This memo reports a search among 11 films that contain oxygen for one with an ionisation energy of 7.379 eV, to within 0.100 eV. Candidates are calculated one after another with r2SCAN using VASP. All geometries come from an earlier relaxation with PBEsol. Known values of the band gap, from earlier calculations, are as follows.

```
candidate       crystal structure                    film  band gap (eV)
MgSnO2(010)                P2_1/m                   3.5 Å          2.163
CoAgO2(11-20)                R-3m                   7.1 Å          0.145
Ge3Sn2O10(001)                  –  7 Å, Sn at the surface          0.601
La3B3S2O7(010)                  –   8 Å, S at the surface          2.298
ZrHfO4(100)                  P2_1                  10.1 Å          3.855
NaCo2AgO4(010)               C2/m                   5.7 Å          0.692
TaAgO3(11-20)                R-3c                   8.2 Å          2.156
ZnCdO2(11-20)                   –  8 Å, Cd at the surface          1.099
CaSO4(110)                  F-43m                   9.0 Å          4.859
In2O3(0001)                  R-3c                  14.6 Å          1.782
LaNbSi2O8(100)              I-4m2                   6.9 Å          2.890
```

Earlier results for films that contain oxygen show that those with a larger band gap mostly have a higher ionisation energy. This guides the choice of candidates.

A first calculation for TaAgO3(11-20) returns 5.951 eV. Too low. Moving to a larger band gap, the next candidate is ZrHfO4(100) (3.855 eV), which gives 7.390 eV. The crystal meets the requirement, so no further candidates are checked. Total: two runs.